Goal: a density of states near the Fermi level of 1.119 states/eV per atom, within 0.040 states/eV per atom. Candidates: 13 crystals that contain niobium. Method: PBE in FLEUR MaX-R8.1, one candidate per run. Before these calculations, the structures were relaxed with PBEsol.

Known values of the mean atomic mass for all candidates:

| candidate | mean atomic mass (u) |
|---|---|
| Zr2TaNbN4 (P-6m2) | 64 |
| Nb2Si (CdI2 type) | 71 |
| TaNbMo2Si4 (Pmmm) | 72 |
| TiNbGe2 (Cmmm) | 72 |
| Zr2NbV2Re (C2/m) | 94 |
| ErNbS4 (I-4m2) | 65 |
| NbMoCN (P3m1) | 54 |
| TaNbN2 (P4/mmm) | 75 |
| Sr2TiNbO6 (P4/mmm) | 41 |
| NbB2 (P6/mmm) | 38 |
| Nb2Hg (P6_3/mmc) | 129 |
| Nb2InC (P6_3/mmc) | 78 |
| Nb4Ag (I4/mmm) | 96 |

Earlier results for crystals that contain niobium show that a higher mean atomic mass mostly goes with a higher density of states near the Fermi level. We use this to choose.

1. The calculation for NbMoCN comes first. It gives a density of states near the Fermi level of 0.184 states/eV per atom.
2. The result is below the target. We pick a crystal with a higher mean atomic mass. This is Nb2InC, at 78 u. It gives 0.437 states/eV per atom.
3. This is too low, so we need a higher mean atomic mass. Nb4Ag has 96 u. Its result is 1.097 states/eV per atom.

This crystal matches the target. The search ends.